Locating a target minimum direct gap within crystals that contain sodium

The search concerns which of 13 crystals that contain sodium has a minimum direct gap of 3.94 eV to within 0.20 eV. Candidates are evaluated one by one using HSE06@PBE in GPAW. All calculations were carried out on structures previously relaxed with PBEsol.

The candidates are listed below together with their known mean atomic masses.

```
candidate       structure  mean atomic mass (u)
NaYO2                R-3m                    36
NaCO2              P2_1/c                    17
NaNbS2           P6_3/mmc                    45
NaInTe2            I4/mcm                    98
K2NaAlF6            Fm-3m                    24
NaHO                 Pbcm                    13
Na2O         antifluorite                    21
Na3Li3I2Cl4          P2/m                    40
NaZr2BiO6            Pmm2                    51
NaLaTa2O7          P4/mmm                    58
Na2PtF6             P-3m1                    39
NaSrP               P-62m                    47
Na2ZnSiO4          C222_1                    25
```

Among crystals that contain sodium, a smaller minimum direct gap has mostly been found together with a higher mean atomic mass in earlier work. The selection is guided accordingly. Calculation of the first candidate, Na2PtF6, gives 4.61 eV. The value exceeds the target, so a candidate with a higher mean atomic mass is chosen. For NaSrP (47 u), 2.15 eV is obtained. The target is estimated at a mean atomic mass of about 41 u by a straight line through the last two points, and Na3Li3I2Cl4, with 40 u, is the closest remaining choice. It gives 3.97 eV. With this value, the target of 3.94 eV is reached, and this crystal was taken as the answer after three runs.